Task: among 14 antimony-doped crystals, find one with a substitution energy of 2.4 eV, within 0.1 eV. Each candidate is calculated in turn with rVV10 in the unnamed code. The table below gives the change in volume per atom for each candidate. The values come from earlier calculations.

| candidate | crystal structure | defect | change in volume (%) |
|---|---|---|---|
| NbWSe3S | Pmm2 | Sb-doped, cell of 24 atoms | 3.414 |
| WMoTeSe3 | Cm | Sb-doped, cell of 24 atoms | 1.013 |
| SnPbTeSe2 | R3m | Sb-doped, cell of 35 atoms | -0.035 |
| WMo3Te4Se4 | P3m1 | Sb-doped, cell of 36 atoms | -0.437 |
| MoS2 | R3m | Sb-doped, cell of 48 atoms | 0.950 |
| NbSe2 | P6_3/mmc | Sb-doped, cell of 54 atoms | 0.165 |
| GeSnBi4Te8 | C2/m | Sb-doped, cell of 28 atoms | -0.767 |
| Al3Ga5Se4S4 | P3m1 | Sb-doped, cell of 48 atoms | 1.681 |
| Mo4Te4Se3S | P3m1 | Sb-doped, cell of 36 atoms | -0.433 |
| HfTe2 | CdI2 type | Sb-doped, cell of 27 atoms | -0.783 |
| Bi2Se3 | R-3m | Sb-doped, cell of 35 atoms | 0.180 |
| NbSnSeS3 | Cm | Sb-doped, cell of 36 atoms | 2.923 |
| ZrWTe2S2 | P-6m2 | Sb-doped, cell of 24 atoms | -0.564 |
| GaS | R-3m | Sb-doped, cell of 52 atoms | 1.521 |

Among antimony-doped crystals, earlier results link change in volume per atom and substitution energy. A larger change in volume per atom mostly means a higher substitution energy. We pick candidates on that basis. First candidate: Sb-doped Mo4Te4Se3S. Result: 1.0 eV. That is too low. So a crystal with a larger change in volume per atom is next: Sb-doped GaS, with 1.521 %. It gives 2.4 eV. This crystal fits. The search stops here.